**Crystals of space group Cm with a chosen mean nearest-neighbour distance**

Question: which of 9 crystals of space group Cm has a mean nearest-neighbour distance of 2.4788 Å, within 0.0100 Å? The mean nearest-neighbour distance is calculated with PBEsol in the unnamed code, one candidate at a time.

Known beforehand: the mean atomic mass of every candidate.

\begin{tabular}{lr}
\hline
candidate & mean atomic mass (u) \\
\hline
Al2SiGeO7 & 24.24 \\
ZnCd3Te2SeS & 96.11 \\
Ni5Pd2IrSi8 & 57.70 \\
AlInBSb3 & 86.32 \\
Ta3Nb4VC8 & 66.34 \\
V2CrRh5 & 83.55 \\
Ta2Mo2AsP3 & 90.21 \\
SiGe7Sn2 & 77.39 \\
Ga7AsP6 & 53.49 \\
\hline
\end{tabular}

For crystals of space group Cm, a higher mean atomic mass mostly goes with a larger mean nearest-neighbour distance. We use this to pick the next candidate. Start with AlInBSb3. Result: 2.4380 Å. The value falls short. The choice moves to a higher mean atomic mass: Ta2Mo2AsP3, at 90.21 u. It gives 2.4831 Å. The tolerance is met, so this is the crystal we wanted.